A target formation energy among crystals of space group R32

Calculations with MACE-MPA-0 in MACE 0.3.16 are made, candidate by candidate, to find which of 13 crystals of space group R32 reaches a formation energy of -2.711 eV/atom within 0.100 eV/atom. The mean atomic mass is already known for each candidate and is listed below.

| candidate | mean atomic mass (u) |
|---|---|
| Sc2PbB2O7 | 35.89 |
| LaSc2SbO6 | 44.66 |
| SrZrAl2O6 | 32.88 |
| Ca2SiCO6 | 21.62 |
| Mg5Au | 53.08 |
| NaSr6LiIr2O12 | 51.46 |
| SnO2 | 50.24 |
| PtRu2 | 132.41 |
| CaZrAl2O6 | 28.13 |
| LuYS3 | 72.01 |
| MgZrAl2O6 | 26.55 |
| NaLiTa2O6 | 48.78 |
| RbLiNb2O6 | 37.42 |

Among crystals of space group R32, a higher mean atomic mass has mostly gone with a higher formation energy in earlier results. The choice of candidate is guided by this. A value of -3.081 eV/atom is calculated for the first candidate, MgZrAl2O6. A higher mean atomic mass is sought because the last value is too low. The candidate Sc2PbB2O7 (35.89 u) is taken and gives -2.773 eV/atom. This is the crystal that was looked for. The search is concluded after two runs.